## Which of the crystals that contain arsenic has the wanted effective hole mass?

Which of 9 crystals that contain arsenic has an effective hole mass of 0.24 mₑ, within 0.01 mₑ? I calculate the effective hole mass with GLLB-SC in GPAW 26.7.0, one candidate at a time. The geometries were fixed in advance by a relaxation with PBE, and these calculations used them as they were.

The table shows the minimum direct gap of the candidates, taken from earlier calculations.

| candidate | minimum direct gap (eV) |
|---|---|
| RuOsAs4 (P2/m) | 1.182 |
| BaSrMg4As4 (P-3m1) | 2.797 |
| Na4Au2SbAs (Amm2) | 1.343 |
| AlInAsP (R3m) | 1.495 |
| Ga2B3As2N3 (Cm) | 1.227 |
| MgSiAs2 (Pna2_1) | 2.668 |
| AlGa4As5 (Cm) | 0.967 |
| AlIn2As3 (I-4m2) | 0.655 |
| Al3InAs4 (P-43m) | 2.142 |

Among crystals that contain arsenic, a larger minimum direct gap mostly goes with a larger effective hole mass, as earlier results show. This tells me which candidate to try.

I start with BaSrMg4As4, whose effective hole mass comes out as 0.33 mₑ.

The result lies above the target. Next I take MgSiAs2, with a smaller minimum direct gap of 2.668 eV, and obtain 0.34 mₑ.

I expected MgSiAs2 to come closer, but its result moved away from the target. The minimum direct gap is clearly not all that counts, so I continue. To bring the value down, I go to a crystal with a smaller minimum direct gap: Al3InAs4 (2.142 eV). It gives 0.25 mₑ.

So this is the crystal the search was after, and I stop here.